Among 8 crystals of space group P4/mmm that contain bismuth, one with a density of states near the Fermi level of 0.33 states/eV per atom, within 0.01 states/eV per atom, was sought. Candidates were calculated one after another with r2SCAN in GPAW. The calculations used structures relaxed beforehand with PBEsol. For all candidates, the mean atomic mass was known beforehand:

| candidate | mean atomic mass (u) |
|---|---|
| LiBi | 107.96 |
| AgBi | 158.43 |
| InTlBi2 | 184.29 |
| GaTlBi2 | 173.02 |
| Sr2TiBiO6 | 52.81 |
| RbBi | 147.22 |
| Cs2HgBiCl6 | 88.81 |
| NaBi | 115.98 |

The search drew on earlier results for crystals of space group P4/mmm that contain bismuth, in which a higher mean atomic mass mostly coincided with a higher density of states near the Fermi level.

For AgBi, the first candidate, the result was 0.37 states/eV per atom. Above target, so the search moved to a lower mean atomic mass: NaBi (115.98 u) gave 0.33 states/eV per atom. It matched 0.33 states/eV per atom within the tolerance, which identified it as the crystal looked for. The search took two runs.